The formation energy of crystals of space group Pmm2 that contain sulfur: locating a match

Which of 11 crystals of space group Pmm2 that contain sulfur has a formation energy of -0.973 eV/atom, within 0.010 eV/atom? We calculate the formation energy one candidate at a time with PBE+D3(BJ) in GPAW. Earlier calculations give the mean nearest-neighbour distance of each candidate, as the following table lists.

| candidate | mean nearest-neighbour distance (Å) |
|---|---|
| W3MoS8 | 2.4047 |
| TaW3S8 | 2.4156 |
| NbWTeS3 | 2.4763 |
| NbWSe2S2 | 2.4826 |
| W2SeS3 | 2.4274 |
| ReMo3S8 | 2.3916 |
| TaNbW2S8 | 2.4198 |
| Ta2ReWS8 | 2.4123 |
| TiSiS2 | 2.4474 |
| HfVW2S8 | 2.4078 |
| Re3SnSe4S4 | 2.4490 |

Earlier results for crystals of space group Pmm2 that contain sulfur show that those with a larger mean nearest-neighbour distance mostly have a higher formation energy. We use this to guide the choice. NbWSe2S2 comes first. Its formation energy is -0.880 eV/atom. Too high, so we turn to a smaller mean nearest-neighbour distance and pick NbWTeS3 (2.4763 Å). The result is -0.859 eV/atom. NbWTeS3 goes against the rule of thumb and moves away from the target. The mean nearest-neighbour distance alone does not decide, and we go on. We need a smaller mean nearest-neighbour distance and take Re3SnSe4S4, with 2.4490 Å. It returns -0.268 eV/atom. The result for Re3SnSe4S4 moves away from the target, against the rule of thumb, so the mean nearest-neighbour distance is not all that counts. The search continues. We need a smaller mean nearest-neighbour distance and take W3MoS8, with 2.4047 Å. It returns -0.979 eV/atom. This meets the target -0.973 eV/atom, so this crystal is the one we look for. The search ends after four runs.